**Tuning the mean nearest-neighbour distance of LuH2 (fluorite) by share of Lu replaced by Ti**

Calculations with PET-OMAD-S, run in UPET 0.3.1, were set up to find the share of Lu replaced by Ti at which the mean nearest-neighbour distance of LuH2 (fluorite) reached 1.93 Å, give or take 0.01 Å. Only a fixed set of settings was available for the simulations: 0, 25, 50, 75 and 100 %.

Starting at 50 %, the calculation returned 1.96 Å. The first value was too high. Without knowing which way to move, we ran a second calculation at 75 %, which gave 1.93 Å. The value was within the tolerance of the target, which ended the search after two runs.